## Which biaxial strain in the (0001) plane gives Ga2SiTe (P3m1) the wanted density

To find the biaxial strain in the (0001) plane at which the density of Ga2SiTe (P3m1) is 4.64 g/cm³, within 0.01 g/cm³, I ran a series of calculations with PET-OMat-S+D3(BJ) in UPET 0.3.1. Bear in mind that the calculations can be set up at -1, 0, +1 and +2 % and at no other settings.

I started at -1 % and got 4.87 g/cm³. Since the value was too high and stretching a crystal usually lowers its density, the sensible next step was +1 %. It gave 4.72 g/cm³.

On a straight line through the previous two points the target falls at about +2.1 %. Taking the nearest setting, +2 %, gave 4.64 g/cm³. Since this lies within the tolerance, the search was complete after three runs.